Finding the biaxial strain in the (10-10) plane that gives PtS2 (CdI2 type) a chosen in-plane stress

We seek the biaxial strain in the (10-10) plane at which PtS2 (CdI2 type) has an in-plane stress of −3.309 GPa, to within 0.300 GPa, and we use SCAN+rVV10 in VASP to find it. Our calculations admit no settings other than -3, -1.5, +1.5 and +3 %.

The first run, at +3 %, gives 3.346 GPa.

The value so far is too high. Since more stretching needs more tensile stress, the next run moves to −1.5 %, which gives −1.666 GPa.

Drawing a straight line through the last two results, we expect the target at about −3.0 %. The nearest setting we can use is −3 %, which yields −3.490 GPa.

Here the result reaches the target of −3.309 GPa within the tolerance, and the search ends.